Screening crystals of space group I2_12_12_1 by their shear modulus

We want a crystal with a shear modulus of 20.9 GPa, give or take 2.0 GPa, from a set of 17 crystals of space group I2_12_12_1. Each candidate gets its own PET-MAD-S 1.6 calculation in UPET. From earlier calculations, we already know the mean nearest-neighbour distance of every candidate. The table lists them.

```
candidate	mean nearest-neighbour distance (Å)
ZnGeAsP	2.38
InCuAsCl	2.42
ZnSnSbAs	2.56
AlGaSbAs	2.52
CdPbAsP	2.61
ZnSnAsP	2.44
GaCuAsBr	2.41
MgSnAsP	2.56
InAg5AuSn	2.95
Zn3Sn2PbAs5P	2.48
MgGeSbAs	2.56
BeGeAsP	2.25
CdSnAsP	2.57
Zn3Sn2PbAs2P4	2.44
CdSnBiSb	2.85
BeGeTeC	2.08
MgSiSbAs	2.50
```

In earlier results for crystals of space group I2_12_12_1, the shear modulus was mostly lower where the mean nearest-neighbour distance was larger. This helps decide which candidate to try. The first candidate is MgGeSbAs. Its shear modulus comes out at 23.0 GPa. The result is too high. We move to CdPbAsP, whose mean nearest-neighbour distance is larger at 2.61 Å, and get 21.1 GPa. This crystal meets the target, and we stop.